Here the search runs over 12 crystals of space group P3m1. The aim is a volume per atom of 12.763 Å³, within 0.600 Å³, and each candidate is calculated separately with PBEsol in Quantum ESPRESSO 7.5. Before any calculation, we have the mean atomic mass of each candidate, as listed below.

<table>
<tr><th>candidate</th><th>mean atomic mass (u)</th></tr>
<tr><td>Ti3NbAl2N2</td><td>39.81</td></tr>
<tr><td>Al4Ga2SbAs5</td><td>61.98</td></tr>
<tr><td>Ga4InBN6</td><td>40.71</td></tr>
<tr><td>CoNi2Cu</td><td>59.97</td></tr>
<tr><td>SiPbAs2</td><td>96.28</td></tr>
<tr><td>NiPdPt</td><td>120.06</td></tr>
<tr><td>InB2As3</td><td>60.20</td></tr>
<tr><td>Al4GaInAs6</td><td>61.83</td></tr>
<tr><td>ZnBePbSe3</td><td>86.42</td></tr>
<tr><td>HgPbSeS</td><td>129.71</td></tr>
<tr><td>Cu2SbBr</td><td>82.19</td></tr>
<tr><td>YInO3</td><td>50.34</td></tr>
</table>

In earlier results for crystals of space group P3m1, the crystals whose mean atomic mass is higher mostly have a volume per atom that is larger. This trend guides the choice. The first candidate is Cu2SbBr, whose volume per atom comes out as 21.474 Å³. Too high. Following the rule of thumb, we choose Ga4InBN6, whose mean atomic mass of 40.71 u is lower, and find 11.115 Å³. A straight line through the last two points meets the target at a mean atomic mass of about 47.31 u. The nearest candidate left, YInO3 with 50.34 u, gives 12.774 Å³. Its result lies within the tolerance of the target, so this is the crystal sought, found after three runs.